For HgS (zinc blende), I searched for the thickness of a film with (110) faces that sets its electron affinity to 5.008 eV, within 0.060 eV, using PBEsol+D3(BJ) in SIESTA 5.4.2. Only the following settings could be computed: 4.2, 8.3, 12.5 and 16.7 Å.

At 8.3 Å, the result is 4.684 eV.

Since the value is too low and one run cannot show the direction, I added a run at 16.7 Å. It gives 5.168 eV.

The target lies between the results at 8.3 Å and 16.7 Å, so I tried 12.5 Å, which lies between them. It gives 4.988 eV.

This is within the tolerance, so the search is over.